Our question concerns SiGe (Pnma): which strain along [010] under uniaxial stress yields a mean nearest-neighbour distance of 2.4463 Å within 0.0006 Å? We proceed by running GFN1-xTB calculations in tblite. Calculations are available only at 0, +1, +2 and +3 %, so the answer has to be one of these settings.

Starting at 0 %, we find 2.4423 Å.

With the value too low, the relevant fact is that stretching a crystal usually moves its atoms apart. Accordingly the next run uses +1 %, giving 2.4463 Å. Since this is within the tolerance of the target value, the search is complete after two runs.